The question addressed here is which share of Sc replaced by Al gives ScNi (CsCl type) a Young's modulus of 130 GPa, with a tolerance of 4 GPa. The answer is obtained from PBEsol calculations in VASP. The set of admissible settings is restricted to 0, 33.3, 66.7 and 100 %.

The search begins at 33.3 %, where the result is 142 GPa. The target has been exceeded. A second point is needed to determine the direction, so a run at 100 % follows, giving 207 GPa. Since the previous step led away from the target, the setting is moved to the other side, to 0 %, where the result is 132 GPa. This result is within the tolerance, and the search ends after three runs.